### A worked search: matching a target mean nearest-neighbour distance among crystals that contain scandium

Using PBEsol in GPAW 26.7.0, we calculate the mean nearest-neighbour distance of one candidate at a time, looking among 11 crystals that contain scandium for one that gives 2.56 Å within 0.03 Å. The table below gives the mean atomic mass of each candidate, which we know beforehand.

| candidate | structure | mean atomic mass (u) |
|---|---|---|
| ScPt | CsCl type | 120.02 |
| ScAlGaInO6 | R3 | 35.25 |
| ScNiP | half-Heusler | 44.87 |
| ScInSi2O7 | C2/c | 29.81 |
| YSc4InN6 | Cm | 38.97 |
| ScTe | wurtzite | 86.28 |
| ScCd2Ru | Heusler | 92.71 |
| ScNbGa2 | Pmmm | 69.33 |
| Sc4ZnPb | P-6m2 | 75.40 |
| ScInSeS2 | P2/m | 60.57 |
| KScSn2O6 | P4/mmm | 41.75 |

For crystals that contain scandium, earlier results suggest that a higher mean atomic mass usually goes with a larger mean nearest-neighbour distance. This helps us decide which candidate to try.

Our first calculation is for ScNbGa2, with a result of 2.81 Å.

We are above the target, so we go to ScNiP, whose mean atomic mass of 44.87 u is lower. This gives 2.43 Å.

If the mean atomic mass and the result were linked by a straight line, the target would sit at about 53.24 u. We choose ScInSeS2, whose mean atomic mass of 60.57 u is closest, and get 2.56 Å.

This crystal matches the target closely enough, and the search is complete.